Adjusting biaxial strain in the (001) plane to reach a set volume per atom for TiTa3Nb2C3 (Cm)

At which biaxial strain in the (001) plane does the volume per atom of TiTa3Nb2C3 (Cm) reach 14.22 Å³, within 0.04 Å³? This is answered with PET-OMat-S calculations in UPET. The accessible settings are limited to -1, 0, +1 and +2 %, and no intermediate values can be run.

The first run, at 0 %, gives 13.93 Å³. It is known that stretching a crystal usually gives it more volume. With the current value too low, the search moves to +1 %, and the run returns 14.14 Å³.

Since the last step was too small, the next run goes further, to +2 %, and gives 14.35 Å³. No setting meets the tolerance. The target of 14.22 Å³ lies between the results for +1 % and +2 %, which are neighbouring settings, but neither result is close enough. The closest is +1 %, with 14.14 Å³. A straight line between the two results reaches the target at about +1.4 %.